This run series determines the pressure at which the mean nearest-neighbour distance of ZnF2 (rutile) reaches 1.956 Å, within 0.003 Å. Each run is an LDA calculation in CP2K. Calculations are restricted to the settings 0, 3, 6, 9 and 12 GPa.

At 0 GPa, the first run gives 1.993 Å.

The value so far is too high. Since pressure usually brings the atoms closer together, the next setting is taken from the side this points to. That setting is 6 GPa. It gives 1.954 Å.

This meets the tolerance. The workflow ends the search.